**Finding the thickness of a film with (010) faces that gives SrCl2 (Pnnm) the wanted electron affinity**

We seek the thickness of a film with (010) faces at which SrCl2 (Pnnm) attains an electron affinity of 2.502 eV to within 0.009 eV, determining it through PBEsol calculations in GPAW 26.7.0. Only the settings 6.6, 10, 13.3 and 16.6 Å are accessible to the calculations, which restricts the comparison to these points.

At 16.6 Å, the initial calculation yields 2.588 eV.

A value that is too high at the very end of the range leaves only the settings on one side to be tried, and the search accordingly moved to 10 Å, where the result was 2.503 eV. Since this meets the target of 2.502 eV within the tolerance, the search ended here, having required two runs in all.